Finding the strain along [001] under uniaxial stress that sets the mean nearest-neighbour distance of InTe (rock salt)

Which strain along [001] under uniaxial stress brings the mean nearest-neighbour distance of InTe (rock salt) to 3.0812 Å within 0.0050 Å? Runs with PET-OMat-S in UPET 0.3.1 answer this. We can only run the calculations at -3, -2, -1 and 0 %.

The first run, at -3 %, gives 3.0519 Å.

The current value is too low, and stretching a crystal usually moves its atoms apart. We therefore try -2 % and get 3.0834 Å.

The value is close enough. The search ends after two runs.

An interpolation between runs puts exactly 3.0812 Å at about -2.07 %.